**Search among films that contain oxygen for a given ionisation energy**

Which of 11 films that contain oxygen comes to an ionisation energy of 8.9 eV, within 0.1 eV? Calculations with r2SCAN in VASP 6.6.1, made one candidate at a time, answer this. The mean nearest-neighbour distance of each candidate is known from earlier calculations and is listed in the following table.

```
candidate         crystal structure    film  mean nearest-neighbour distance (Å)
YVO4(001)                    I4_1/a   5.6 Å                               1.8048
Ba2MgSO6(110)                 Fm-3m   5.5 Å                               1.9219
CdO(11-20)                 wurtzite   5.5 Å                               2.1420
HfSiO4(010)                    Cmmm  16.4 Å                               1.8419
La2ZnNiO6(11-20)                R-3   8.2 Å                               1.9721
ZrO2(100)                  P4_2/nmc   7.2 Å                               2.0200
SiO2(100)                  P4_12_12   5.0 Å                               1.6213
GaSiO3(11-20)                 P-31m   7.0 Å                               1.7475
MgZnO2(010)                  Pmc2_1  11.2 Å                               1.9277
ZnCdO2(11-20)                  P3m1  10.1 Å                               1.9906
SrCaTi2O6(100)                I-42m   5.4 Å                               1.9546
```

In earlier results for films that contain oxygen, those with a larger mean nearest-neighbour distance mostly had a lower ionisation energy. I relied on this when choosing the next candidate. A first calculation for ZrO2(100) gave 6.2 eV. As the result was below the target, the next candidate needed a smaller mean nearest-neighbour distance. SiO2(100), with 1.6213 Å, gave 8.9 eV. With this result inside the tolerance, this crystal is the one sought, found after two runs.